GaIn3As4 (Amm2): which pressure gives a lattice parameter c of 11.6837 Å, to within 0.0200 Å? Calculations with PBE in GPAW should answer this. Calculations are limited to the settings 0, 2, 4, 6 and 8 GPa.

The first calculation, at 0 GPa, comes out at 12.1535 Å.

4 GPa next, because the value is too high and pressure usually shortens the lattice parameters. Result: 11.8914 Å.

From a linear estimate the target lies at about 7.2 GPa. The run at 8 GPa, as near as is available, gives 11.6770 Å.

This is close enough to 11.6837 Å, so the search ends here, after three runs.